# Mean nearest-neighbour distance as a selection criterion for crystals of space group Cm that contain germanium

Among 11 crystals of space group Cm that contain germanium we look for a crystal whose mean nearest-neighbour distance is 2.38 Å to within 0.02 Å. Each candidate is calculated separately with PBEsol, using the unnamed plane-wave code.

For all candidates the mean atomic mass is known in advance:

```
candidate	mean atomic mass (u)
Ge7C	65.05
Si3Ge2	45.90
Ge2BiSbTeSe4	102.16
Ge3Sn3Te3Se2S	95.57
Si3Ge3Sn2	67.45
InGe2SbTe5	113.32
Ge2BiSb3Te4Se4	110.41
Si9GeSnC	38.01
PtIr7SiGe7	129.82
Cu2HgGeTeSeS2	83.88
Co4SiGe3	60.21
```

The choice is guided by a trend seen in earlier results for crystals of space group Cm that contain germanium: where the mean atomic mass is higher, the mean nearest-neighbour distance is mostly larger. First, PtIr7SiGe7 is calculated, with a mean nearest-neighbour distance of 2.45 Å. Since the value exceeds the target, we turn to a crystal with a lower mean atomic mass, InGe2SbTe5 (113.32 u). Its result is 2.85 Å. The result for InGe2SbTe5 moved away from the target, contrary to the rule of thumb. The mean atomic mass is therefore not all that determines the result. The search continues. Since the value exceeds the target, we turn to a crystal with a lower mean atomic mass, Si3Ge2 (45.90 u). Its result is 2.37 Å. Since this value is within the tolerance of the target, the crystal is the one sought, found after three runs.